We look for the biaxial strain in the (010) plane at which InCuSe2 (Pmn2_1) has an in-plane stress of 1.72 GPa (to within 0.20 GPa), using PBE in VASP. Runs can be performed at -2, -1, +1 and +2 %, but not at any intermediate setting.

Our first run is at −1 % and gives −0.92 GPa.

The result so far is too low. Since more stretching needs more tensile stress, we move to +1 %, which gives 0.88 GPa.

A straight line through the last two runs reaches the target at about +1.9 %. The nearest available setting, +2 %, gives 1.73 GPa.

This is within the tolerance, so the search ends here after three runs.